The task is to find the pressure at which the change in volume per atom of NbN (NiAs type) reaches -2.732 %, within 0.200 %. This is answered by calculations with PBEsol in GPAW 26.7.0. Calculations can be carried out only at the following settings: 5, 10, 15 and 20 GPa.

The first run, at 20 GPa, gives -5.081 %.

The first run, at the extreme setting, gave a value that was too low, which leaves only one direction open. The run at 10 GPa comes next and yields -2.710 %. The result agrees with the target of -2.732 % within the tolerance, so the search is complete after two runs.